## A search of crystals that contain hafnium for a chosen bulk modulus

Calculations with PET-OMAD-S in UPET 0.3.1 are used, one candidate at a time, to find which of 10 crystals that contain hafnium reaches a bulk modulus of 171.07 GPa, allowing 5.00 GPa.

Values of the mean nearest-neighbour distance from earlier calculations are available for all candidates and are shown below.

\begin{tabular}{lrr}
\hline
candidate & structure & mean nearest-neighbour distance (Å) \\
\hline
Hf4Ta2CN5 & P-3m1 & 2.211 \\
ZrHfPb4 & P-1 & 3.065 \\
Hf2SiGeO8 & Pmmm & 1.926 \\
HfNb3Si4 & Pmm2 & 2.630 \\
HfN & WC type & 2.279 \\
HfTa5C6 & P-3m1 & 2.226 \\
Hf6NbC4N3 & R3m & 2.253 \\
HfInAu & half-Heusler & 2.766 \\
HfSiGeN4 & Cc & 1.797 \\
HfNb3Si4 & Pm & 2.525 \\
\hline
\end{tabular}

Among crystals that contain hafnium, a larger mean nearest-neighbour distance has generally gone together with a lower bulk modulus in earlier results, which helps to decide which candidate to try.

1. The crystal HfInAu comes first, and its bulk modulus turns out to be 125.00 GPa.
2. Since the result lies below the target, the next candidate should have a smaller mean nearest-neighbour distance. The crystal HfNb3Si4 (Pm), with 2.525 Å, gives 165.52 GPa.
3. As the result is too low, the search moves to a smaller mean nearest-neighbour distance and takes HfN (2.279 Å), which comes out at 247.28 GPa.

After three runs, the closest result remains that of HfNb3Si4 (Pm), at 165.52 GPa. The search rule and the values obtained so far indicate that the wanted crystal has a mean nearest-neighbour distance between 2.279 Å and 2.525 Å, and as no untried candidate lies in that range, the search ends without a match.